Target: a volume per atom of 13.068 Å³ (tolerance 0.040 Å³) for AlIr (CsCl type), to be reached by adjusting the pressure. Method vdW-DF-cx, code SIESTA 5.4.2. Runs are possible at 0, 4, 8, 12 and 16 GPa only.

At 12 GPa, the result is 12.988 Å³. The result so far is too low, and pressure lowers the volume per atom. This points to 8 GPa. Result: 13.168 Å³. Between the neighbouring settings 8 GPa and 12 GPa the result passes through 13.068 Å³, yet neither is within tolerance. The nearer of the two is 12 GPa, giving 12.988 Å³. The linear estimate for the target is about 10.2 GPa.